We seek the thickness of a film with (110) faces for which the minimum direct gap of GaAlSb2 (I-42d) equals 0.85 eV within 0.03 eV. The calculations are done with LDA using CP2K 2026.2. The geometries used here come from an earlier relaxation with HSE06. Calculations could be carried out at 4.3, 8.7, 13 and 17.4 Å and at no other settings.

At 4.3 Å, the calculation yields 1.39 eV.
Since the first setting lies at one end of the range, a result that is too high leaves only one side open. The search moves to 13 Å. This run gives 0.97 eV.
The direction was right, but the step was too small. A run at 17.4 Å goes further and yields 0.87 eV.
The tolerance is met, and the search stops after three runs.